## Choice of the biaxial strain in the (110) plane for a prescribed volume per atom of SrVO3 (cubic perovskite)

The target is a volume per atom of 10.94 Å³ ± 0.04 Å³ for SrVO3 (cubic perovskite). The biaxial strain in the (110) plane is varied and each setting is evaluated with PBEsol in VASP 6.6.1. Calculations are available only at the following settings: -2.4, -1.2, 0, +1.2 and +2.4 %.

At +2.4 %, the initial calculation yields 11.47 Å³. The current value is too high. Since stretching a crystal usually gives it more volume, the next run uses +1.2 % and gives 11.29 Å³. The linear estimate is −1.1 %. The nearest setting, −1.2 %, is calculated next and gives 10.93 Å³. The target of 10.94 Å³ is thus reached within tolerance after three runs.